Among 8 crystals of space group Imm2, the aim is to find one whose minimum direct gap is 1.73 eV, within 0.10 eV. Each candidate is calculated in turn with PBE using the unnamed code. Earlier calculations give the mean nearest-neighbour distance of each candidate, as listed below.

```
candidate   mean nearest-neighbour distance (Å)
Al2InAs2P                                 2.445
Zn3CdHgSe5                                2.533
BaTi2PbO6                                 2.017
CsTlClF2                                  2.530
AlIn2As2P                                 2.544
Mg2Zn3O5                                  1.991
ZnCd4S5                                   2.483
LuYAl2O6                                  1.968
```

Earlier results for crystals of space group Imm2 show that those with a larger mean nearest-neighbour distance mostly have a smaller minimum direct gap. This guides the choice of the next candidate.

Starting with LuYAl2O6, the minimum direct gap comes out at 4.53 eV. Too high, so CsTlClF2 is tried next, with a larger mean nearest-neighbour distance of 2.530 Å. Its result is 2.80 eV. To bring the value down, a crystal with a larger mean nearest-neighbour distance is chosen: AlIn2As2P, at 2.544 Å. It gives 0.35 eV. Since the value is too low, the search turns to a smaller mean nearest-neighbour distance, choosing Zn3CdHgSe5 (2.533 Å). It gives 0.38 eV. The search ended without a match. Judging by the results so far and the rule that guided the search, the wanted crystal should have a mean nearest-neighbour distance between 2.530 Å and 2.533 Å, but none of the untried candidates falls in that range. The closest result was that of CsTlClF2, at 2.80 eV.